The question here: at what biaxial strain in the (0001) plane does the mean nearest-neighbour distance of AlWN2 (P3m1) reach 1.888 Å, within 0.001 Å? We answer it with PET-OMAD-S calculations in UPET. In this set of calculations, runs are possible at -1.2, 0, +1.2 and +2.4 % and nowhere in between.

The first run, at +1.2 %, gives 1.901 Å. We are too high at the moment. Recall that stretching a crystal usually moves its atoms apart. Following that, we try -1.2 % next, which gives 1.888 Å. This lands close enough to 1.888 Å, and we stop.